Task: find, among 14 indium-doped crystals, a crystal whose substitution energy is 1.922 eV (tolerance 0.300 eV). Method: PBEsol, program: VASP, one candidate per run.

The table gives the change in volume per atom of the candidates, taken from earlier calculations.

| candidate | crystal structure | defect | change in volume (%) |
|---|---|---|---|
| SnPb3S4 | Cmmm | In-doped, cell of 32 atoms | -0.76 |
| TlMo3Se3 | P6_3/m | In-doped, cell of 28 atoms | -0.62 |
| ZnSnO3 | R32 | In-doped, cell of 40 atoms | 0.14 |
| CoNiSi4 | P4/mmm | In-doped, −1% biaxial strain in the (001) plane, cell of 24 atoms | 2.53 |
| Cd2HgS3 | P3m1 | In-doped, cell of 36 atoms | 0.86 |
| TiO2 | P4_2/mnm | In-doped, +1.2% biaxial strain in the (001) plane, cell of 24 atoms | 2.09 |
| MgSnAs2 | R3m | In-doped, cell of 28 atoms | 0.95 |
| AlGa2As3 | Imm2 | In-doped, cell of 30 atoms | 1.47 |
| KAlSiO4 | P31c | In-doped, cell of 42 atoms | 4.45 |
| ZnAu2SnTe4 | I-42m | In-doped, cell of 32 atoms | -0.44 |
| Si3Pb | P-4m2 | In-doped, cell of 32 atoms | -0.47 |
| LiFeAs | P4/nmm | In-doped, cell of 24 atoms | 2.41 |
| Si5Sn | I-4m2 | In-doped, cell of 30 atoms | -0.10 |
| SiPbC2 | P-4m2 | In-doped, cell of 32 atoms | -0.64 |

For indium-doped crystals, earlier results indicate that the substitution energy is mostly higher where the change in volume per atom is larger. The choice of candidates follows this trend.

In-doped TiO2 is calculated first and gives 6.426 eV. The value is above the target. The next candidate, In-doped SiPbC2, has a smaller change in volume per atom of -0.64 % and yields -0.589 eV. From the last two results, a straight line places the target near a change in volume per atom of 0.34 %. Nearest among those left: In-doped ZnSnO3 (0.14 %). Result: 1.986 eV. This is the crystal that was looked for. The search took three runs.